# Screening crystals that contain silicon by minimum direct gap

Using VASP with HSE06, candidates from 11 crystals that contain silicon are calculated one by one until the minimum direct gap matches 1.9 eV within 0.1 eV. Structures were not relaxed with the method used here but earlier, with PBE+D3(BJ). For every candidate, the mean atomic mass is already available:

```
candidate  structure  mean atomic mass (u)
SiSe2           Ibam                  62.0
SiS2           I-42d                  30.7
SiPbN2          P3m1                  65.8
SiSn4Se10      P-3m1                  86.2
SiSeS           P3m1                  46.4
SiPbP2           R3m                  74.3
SiSn3Se8       P-3m1                  84.7
SiGeP2          P3m1                  40.7
SiS2       CdI2 type                  30.7
SiSe2      CdI2 type                  62.0
SiGeN2          P3m1                  32.2
```

The choice is guided by earlier results for crystals that contain silicon, where a smaller minimum direct gap is mostly found together with a higher mean atomic mass. First, SiSeS is calculated, giving 2.2 eV. Since the result is too high, we pick a crystal with a higher mean atomic mass, namely SiSe2 (Ibam) (62.0 u), and get 2.8 eV. Contrary to the rule of thumb, the result for SiSe2 (Ibam) lies further from the target, which shows that mean atomic mass is not all that matters. We carry on. With the value above the target, SiSn3Se8 is chosen for its higher mean atomic mass of 84.7 u. It yields 1.4 eV. Next, a linear estimate from the last two results gives a mean atomic mass of about 76.6 u, so SiPbP2 (74.3 u) is calculated. It gives 1.7 eV. Drawing a straight line through the last two results gives a mean atomic mass of about 67.4 u. The closest remaining candidate is SiPbN2, at 65.8 u, which gives 1.8 eV. Since the result lies within the tolerance, the search is over and this crystal is the one sought.